Using UPET with PET-OMat-S, we go through 12 crystals that contain lithium, one at a time, to find a transverse speed of sound of 2.27 km/s within 0.05 km/s.

Here are the candidates together with their known mean atomic mass.

\begin{tabular}{lrr}
\hline
candidate & structure & mean atomic mass (u) \\
\hline
Li3BrCl2 & I4/mmm & 29 \\
Li2FeTe2 & P-4m2 & 65 \\
Li4InH4 & I4/m & 16 \\
Li2Ga2Te3Se & Fmm2 & 77 \\
LiGd2ZnIn2 & P-6m2 & 103 \\
LiCrTe2 & P-3m1 & 79 \\
Li4Zr3Ti & I4mm & 44 \\
LiScCo4Se8 & F-43m & 66 \\
SrLiAl3P4 & P-43m & 33 \\
Li2CdSiGe2 & R3m & 50 \\
Li2IrO3 & C2/m & 42 \\
NaLi2As & Heusler & 28 \\
\hline
\end{tabular}

Earlier results give us a hint for crystals that contain lithium. Those whose mean atomic mass is higher mostly have a transverse speed of sound that is lower, so we pick candidates with that in mind.

1. The first candidate is Li4Zr3Ti, with a transverse speed of sound of 2.21 km/s.
2. Too low. We move to Li2IrO3, whose mean atomic mass is lower at 42 u, and get 1.93 km/s.
3. Against expectation, Li2IrO3 ends up further from the target. The mean atomic mass is only part of the picture, and the search continues. With the result below the target, the next choice is Li3BrCl2, which has a lower mean atomic mass of 29 u. Its result is 2.65 km/s.
4. Linear estimate from the last two results: a mean atomic mass of about 36 u. The nearest remaining candidate is SrLiAl3P4, with 33 u, and it gives 2.24 km/s.

This crystal is the one we were looking for, and the search stops here.